This section determines which strain along [001] under uniaxial stress brings the minimum direct gap of CaF2 (fluorite) to 10.79 eV within 0.01 eV, using G0W0@PBE in ABINIT. The crystal structures used in these calculations had previously been relaxed with PBEsol. Calculations are available only at 0, +1, +2 and +3 %.

The first run, at 0 %, gives 10.99 eV.

A value that is too high at the extreme setting of the range leaves only one direction open. The search continued with +1 % and obtained 10.93 eV.

A linear estimate from the last two runs places the target near +3.3 %. The closest setting that can be used is +3 %, and it yields 10.79 eV.

With this result inside the tolerance, the search is complete.